The task is to identify which of 11 crystals that contain strontium has a longitudinal speed of sound of 2.3 km/s, within 0.2 km/s. The longitudinal speed of sound is calculated for one candidate at a time with PET-OMAD-S in UPET 0.3.1.

Earlier calculations provide the volume per atom for each candidate. These values are given in the following table.

| candidate | volume per atom (Å³) |
|---|---|
| Sr3SnO (Pm-3m) | 26.386 |
| SrO (NiAs type) | 16.540 |
| SrWS4 (I4_1/a) | 25.068 |
| SrGaSnH (P3m1) | 21.153 |
| SrB2C2 (I4/mcm) | 11.589 |
| Sr3PbS4 (Pm-3m) | 26.407 |
| Ba2SrHg3 (P-3m1) | 32.949 |
| Sr3Ga3SiGe2H3 (R3) | 18.378 |
| SrScB4C4 (P4/m) | 10.109 |
| SrSi2Sn2 (P-3m1) | 25.592 |
| SrCd2Si2 (I4/mmm) | 21.693 |

Within crystals that contain strontium, earlier results show a lower longitudinal speed of sound for most of those with a larger volume per atom. This serves as a guide in choosing among the candidates.

Starting with Sr3SnO, the calculation yields a longitudinal speed of sound of 4.4 km/s.

Since the result exceeds the target, the next candidate should have a larger volume per atom. This is Ba2SrHg3 (32.949 Å³), which gives 2.4 km/s.

The search is therefore complete, with this crystal as the result after two runs.